**Which biaxial strain in the (0001) plane gives the target volume per atom in Al2Ga2Ni7 (P-6m2)**

Runs in UPET 0.3.1 with PET-OMat-S are used to find the biaxial strain in the (0001) plane at which the volume per atom of Al2Ga2Ni7 (P-6m2) comes to 12.18 Å³, to within 0.03 Å³. The available settings are -3, -2, -1 and 0 %, and no others.

The first run, at 0 %, gives 12.35 Å³.

−2 % is tried next because the value so far is too high and stretching a crystal usually gives it more volume. The result is 12.00 Å³.

The last two runs, joined by a straight line, point to about −1.0 %. The run is made at −1 %, the nearest setting, and gives 12.17 Å³.

This lies close enough to the target of 12.18 Å³, and the search stops after three runs.